Sought: a crystal, out of 16 crystals that contain vanadium, whose volume per atom is within 0.80 Å³ of 7.34 Å³. Method: vdW-DF-cx. Program: SIESTA. One candidate per run. Candidates and their known mean atomic mass:

| candidate | mean atomic mass (u) |
|---|---|
| ZrVSiGe (Pmm2) | 61 |
| Ti2VMoSi4 (Pmm2) | 44 |
| VSbCl (P3m1) | 69 |
| VGe2Sn (P-4m2) | 79 |
| ScVI6 (P-31m) | 107 |
| ZrTi2VC4 (Pmmm) | 36 |
| VH2 (fluorite) | 18 |
| NbVMo2S8 (P-6m2) | 49 |
| HfV2CN2 (P3m1) | 53 |
| VB2 (P6/mmm) | 24 |
| V3Au2TeS6 (P-62m) | 72 |
| VP2 (P6/mmm) | 38 |
| ScVAs2I2 (Cm) | 83 |
| VInP2Br2 (P-6m2) | 65 |
| VMoBr6 (P-31m) | 78 |
| VAlAs2I2 (Cm) | 80 |

Trend for crystals that contain vanadium from earlier results: higher mean atomic mass, mostly larger volume per atom. The search follows this trend.

V3Au2TeS6 is taken first. Result: 17.18 Å³. This is too high, so a crystal with a lower mean atomic mass is next: Ti2VMoSi4, with a mean atomic mass of 44 u. It gives 14.28 Å³. The value is above the target. The next candidate, VB2, has a lower mean atomic mass (24 u) and gives 7.81 Å³. This meets the target within the tolerance, and the search among the crystals ends here.